There are 14 candidates, all chlorine-doped crystals. The goal is a substitution energy of 3.521 eV, with a tolerance of 0.200 eV. Calculations use PBE in the unnamed code, one crystal at a time. The distance to the site's neighbours of every candidate is known from earlier calculations. It is listed below.

```
candidate   crystal structure                                                               defect  mean distance to neighbours (Å)
Hf2CN                    C2/m                                           Cl-doped, cell of 32 atoms                            2.541
LaMo6S8                   R-3                                           Cl-doped, cell of 30 atoms                            2.591
ZrB2                   P6/mmm                                           Cl-doped, cell of 24 atoms                            2.352
SrHBr                  P4/nmm                                           Cl-doped, cell of 48 atoms                            3.227
SrCa2Cu3O6               Cmmm                                           Cl-doped, cell of 24 atoms                            2.215
MgZnSeS                  P3m1                                           Cl-doped, cell of 48 atoms                            2.658
TiSnSe3S                    –                                    Cl-doped, sheet, cell of 36 atoms                            2.656
Ba2TiSnO6                Pmm2                                           Cl-doped, cell of 40 atoms                            2.426
HfWN2                   P-6m2                                           Cl-doped, cell of 36 atoms                            2.383
ZrHfAl4C5                 R3m                                           Cl-doped, cell of 33 atoms                            2.688
BaTiO3                   Cmm2  Cl-doped, +2.4% biaxial strain in the (110) plane, cell of 30 atoms                            2.414
TaMoSe4                     –                                    Cl-doped, sheet, cell of 36 atoms                            2.535
CdS                    P6_3mc                                           Cl-doped, cell of 48 atoms                            2.818
Zn3SeS2                  P3m1                                           Cl-doped, cell of 48 atoms                            2.582
```

Earlier results cover chlorine-doped crystals. In these, the substitution energy is mostly lower where the distance to the site's neighbours is larger. The search uses this as a guide.

Cl-doped BaTiO3 is calculated first. It gives 3.041 eV. The value lies below the target. A candidate with a smaller distance to the site's neighbours is needed. Cl-doped ZrB2, at 2.352 Å, gives 7.213 eV. The result is too high. Next is Cl-doped HfWN2, with a larger distance to the site's neighbours (2.383 Å). It gives 5.279 eV. The search ends without a match. Based on the results so far and the rule that guided the search, the wanted crystal should have a distance to the site's neighbours between 2.383 Å and 2.414 Å. No untried candidate falls in that range. The closest result was that of Cl-doped BaTiO3, at 3.041 eV.